Sought: which of 10 crystals that contain magnesium has a band gap of 3.6 eV, within 0.1 eV. The band gap is calculated with r2SCAN in VASP 6.6.1, one candidate at a time.

The candidates and their mean nearest-neighbour distance, taken from earlier calculations:

| candidate | mean nearest-neighbour distance (Å) |
|---|---|
| MgHg2Te3 (P3m1) | 2.823 |
| Mg2BiSb3O12 (Cmm2) | 1.998 |
| MgCd3SeS3 (R3m) | 2.505 |
| Mg2SeS (I-42d) | 2.483 |
| MgBi2 (Cmcm) | 3.107 |
| Mg6TeSe3S2 (P3m1) | 2.529 |
| MgCd7Se8 (P3m1) | 2.641 |
| MgS (R3m) | 2.447 |
| MgZn2Te3 (Cm) | 2.671 |
| Mg2TlCd (F-43m) | 3.120 |

The choice was guided by earlier results for crystals that contain magnesium: where the mean nearest-neighbour distance is larger, the band gap is mostly smaller.

Mg2TlCd is calculated first. Its band gap comes out as 0.0 eV. The result is too low, so a crystal with a smaller mean nearest-neighbour distance is taken next: MgS, with 2.447 Å. It gives 4.2 eV. Linear estimate: a mean nearest-neighbour distance of about 2.543 Å. Nearest remaining candidate: Mg6TeSe3S2, at 2.529 Å. Result: 2.0 eV. From a straight line through the two latest results, a mean nearest-neighbour distance of about 2.469 Å is expected to meet the target. Mg2SeS, with 2.483 Å, is nearest among the remaining ones. Result: 3.6 eV. The crystal sought has been found.